To find the biaxial strain in the (0001) plane giving CuSn (NiAs type) a strain normal to the plane of -0.636 % (tolerance 0.100 %), a series of PBEsol calculations was carried out in VASP. Calculations are available only at -2.4, -1.2, +1.2 and +2.4 %.

A first run at -2.4 % yields 1.780 %.

At this stage the result is too high. It is known that a crystal that is stretched in a plane usually gets thinner across it, so the search moved to +1.2 %, which gave -0.625 %. The result is within the tolerance, and no further runs are needed.